The question addressed is which biaxial strain in the (111) plane brings the in-plane stress of PbSe (rock salt) to 1.01 GPa, within 0.10 GPa. Answers are obtained from PBE calculations carried out in VASP 6.6.1. Calculations are available only at the following settings: -2, -1, +1 and +2 %.

At -2 %, the initial calculation yields -1.46 GPa.

So far the value is too low. It is known that more stretching needs more tensile stress. The search therefore moves to +1 %, and the result is 0.68 GPa.

The previous step went the right way without going far enough. A run at +2 %, beyond it, yields 1.32 GPa.

Although 1.01 GPa lies between the results for +1 % and +2 %, which are adjacent among the available settings, neither result falls within the tolerance. Of the two, +2 % comes closest, with 1.32 GPa. Interpolating linearly gives an estimate of about +1.5 %.